Finding the strain along [100] under uniaxial stress at which NiWMo2 (Cmm2) reaches a set uniaxial stress

I search for the strain along [100] under uniaxial stress that gives NiWMo2 (Cmm2) a uniaxial stress of -1.53 GPa (tolerance 0.30 GPa), calculating with PBEsol in VASP. My calculations are restricted to -1.6, -0.8, +0.8 and +1.6 %, so the answer has to come from those runs.

The first setting I try is -1.6 %. Result: -3.46 GPa.
The value so far is too low. Since more stretching needs more tensile stress, I moved to -0.8 %, which gives -1.64 GPa.
That is within the tolerance, so I stop here after two runs.